Target volume per atom of ZrSiC2 (R3m) by varying the biaxial strain in the (0001) plane

We searched for the biaxial strain in the (0001) plane that brings the volume per atom of ZrSiC2 (R3m) to 14.32 Å³ within 0.04 Å³, using PBE in GPAW. We can run at 0, +1.5, +3 and +4.5 % and at no other setting.

At 0 %, the starting value is 13.45 Å³. The current value is too low. Stretching a crystal usually gives it more volume, so +3 % is the next choice, and it gives 14.04 Å³. A straight line through the last two runs reaches the target near +4.4 %. The nearest available setting, +4.5 %, gives 14.33 Å³. The target, 14.32 Å³, is met within tolerance, and the search ends.